## Search over shear strain between [010] and [001] for the minimum direct gap of Al3Ga2InAs6 (Pm)

Al3Ga2InAs6 (Pm): vary shear strain between [010] and [001] until the minimum direct gap is 1.472 eV (tolerance 0.005 eV). Calculated with HSE06@PBE using GPAW. Crystal structures were relaxed with PBEsol before these calculations. Runs are available only at 0, +1.5, +3 and +4.5 %.

Start at 0 %. Result: 1.487 eV.
Result of the first run is above the target. That run already sat at the limit of the range, so the search can only move one way. +1.5 % gives 1.472 eV.
The result is close enough to 1.472 eV. Search ends.